### Adjusting biaxial strain in the (001) plane to reach a chosen minimum direct gap in Mg3ZnO4 (Pm-3m)

Task: find the biaxial strain in the (001) plane at which the minimum direct gap of Mg3ZnO4 (Pm-3m) reached 3.72 eV, within 0.02 eV. Calculations were run with PBEsol+D3(BJ) in SIESTA 5.4.2. Only the settings -3, -2, -1 and 0 % were available for runs.

A first calculation at 0 % gave 3.50 eV. The first run had used a setting at one end of the range, and its result was too low. Only settings on one side were left, so -1 % came next. It gave 3.60 eV. Fitting a straight line to the last two runs gave about -2.2 %. The closest setting on hand, -2 %, was run next and gave 3.71 eV. This result was close enough to the target of 3.72 eV, within the tolerance, and the search was finished.